The question was which of 8 crystals of space group R-3m had a maximum zone-centre phonon frequency without LO shift of 531.0 cm⁻¹, within 10.0 cm⁻¹. The maximum zone-centre phonon frequency without LO shift was calculated with PBEsol in VASP, one candidate at a time.

Before the search, the mean atomic mass of every candidate was available. These values are listed in the table that follows.

| candidate | mean atomic mass (u) |
|---|---|
| GaInN2 | 53.1 |
| ZrMoSi2 | 60.8 |
| KCrO2 | 30.8 |
| RbYO2 | 51.6 |
| YAl3N4 | 28.2 |
| Al3Cu | 36.1 |
| ScTiN2 | 30.2 |
| Cd2SeS | 84.0 |

Previous results had indicated that, among crystals of space group R-3m, a higher mean atomic mass usually meant a lower maximum zone-centre phonon frequency without LO shift, and candidates were chosen with this in view.

Starting with Al3Cu, the calculation gave 330.6 cm⁻¹.

As the value was below the target, ScTiN2 was calculated next, having a lower mean atomic mass, 30.2 u. It gave 631.6 cm⁻¹.

A straight line through the last two results put the target at a mean atomic mass of about 32.2 u. Of the candidates left, KCrO2 came nearest, at 30.8 u, and it gave 537.2 cm⁻¹.

This result met the target of 531.0 cm⁻¹ within the tolerance, so the crystal sought had been identified after three runs.